Runs with LDA in VASP search for the strain along [001] under uniaxial stress that brings the uniaxial stress of ZrHf3O8 (P-42m) to −7.39 GPa, within 0.70 GPa. The available settings are -2, -1, +1 and +2 %, and nothing in between can be run.

At −1 %, the first result is −3.64 GPa.

Because more stretching needs more tensile stress, a value that is too high calls for a move toward −2 %. There the result is −7.48 GPa.

This lies within the tolerance. Done in two runs.

For exactly −7.39 GPa, interpolation between runs gives about −1.98 %.